### Finding a crystal with a given maximum atomic spin moment among films that contain nickel

The target is a maximum atomic spin moment of 3.022 μB with a tolerance of 0.100 μB, among 10 films that contain nickel. Calculations use PBE in FLEUR MaX-R8.1, one candidate at a time. Each candidate's density of states near the Fermi level is already available from earlier calculations, as shown here.

```
candidate,crystal structure,film,DOS within 0.2 eV of the Fermi level (states/eV per atom)
Fe2Ni3Pt3(111),–,"8 Å, Pt at the surface",0.77
Ni2AgAu2(001),–,"7 Å, Ni at the surface",1.28
AlCoNi3Pt(100),–,"13 Å, Al at the surface",1.14
FeCoNi(001),–,"12 Å, Fe at the surface",0.92
Fe2Co3Ni3(111),–,"8 Å, Co at the surface",0.99
TiAl2Ni(100),I4/mmm,6.5 Å,0.96
Ni2AuIr(110),Pmmm,8.7 Å,1.46
Fe2NiW2(001),–,"7 Å, W at the surface",1.50
NiCu3Pt(001),–,"13 Å, Ni at the surface",1.00
Al5Fe2Ni7(110),–,"14 Å, Fe at the surface",0.65
```

Earlier results for films that contain nickel show that those with a higher density of states near the Fermi level mostly have a smaller maximum atomic spin moment. This guides the choice. The first candidate is AlCoNi3Pt(100), with a maximum atomic spin moment of 1.856 μB. The result lies below the target. A crystal with a lower density of states near the Fermi level comes next, FeCoNi(001) (0.92 states/eV per atom), and gives 2.887 μB. To raise the value, the next choice has a lower density of states near the Fermi level: Fe2Ni3Pt3(111), with 0.77 states/eV per atom, giving 2.970 μB. This crystal is the one that was looked for, so the search ends after three runs.